## Screening crystals that contain selenium for a target volume per atom

One at a time, candidates from 10 crystals that contain selenium are calculated with r2SCAN+D4 in VASP 6.6.1, until one shows a volume per atom of 22.2 Å³ within 0.3 Å³. The mean atomic mass of each candidate is already known and is listed below:

| candidate | structure | mean atomic mass (u) |
|---|---|---|
| SnSe2 | CdI2 type | 92 |
| PtSe2 | CdI2 type | 118 |
| TaSeS | P3m1 | 97 |
| TiSe | zinc blende | 63 |
| CdSe | wurtzite | 96 |
| PbSe | rock salt | 143 |
| PbSe | CsCl type | 143 |
| MoSe2 | P6_3/mmc | 85 |
| SnSe | rock salt | 99 |
| SiSe | WC type | 54 |

The choice is guided by a trend seen in earlier results for crystals that contain selenium: those with a higher mean atomic mass mostly show a larger volume per atom.

For the first candidate, SnSe, the result is 26.7 Å³.

To bring the value down, a crystal with a lower mean atomic mass is chosen: TiSe, at 63 u. It gives 23.2 Å³.

That is too high, so a crystal with a lower mean atomic mass comes next: SiSe, whose mean atomic mass is 54 u. It gives 20.0 Å³.

The search ended without a match. Judging by the results so far and the rule that guided the search, the wanted crystal should have a mean atomic mass between 54 u and 63 u, but none of the untried candidates falls in that range. The closest result was that of TiSe, at 23.2 Å³.